### The density of LiInCl4 (R-3m) as a function of pressure, with a search for a target value

At which pressure does the density of LiInCl4 (R-3m) reach 3.79 g/cm³, within 0.03 g/cm³? I answer this with PET-OMAD-S calculations in UPET 0.3.1. My calculations cover 0, 2, 4 and 6 GPa and nothing else.

I start at 0 GPa, which gives 3.27 g/cm³. The last result was too low. Since pressure raises the density, the target lies toward 2 GPa, and that run gave 3.45 g/cm³.

The last two runs, joined by a straight line, point to about 5.8 GPa. I take 6 GPa as the nearest setting and obtain 3.79 g/cm³. This result is within the tolerance, which ends the search after three runs.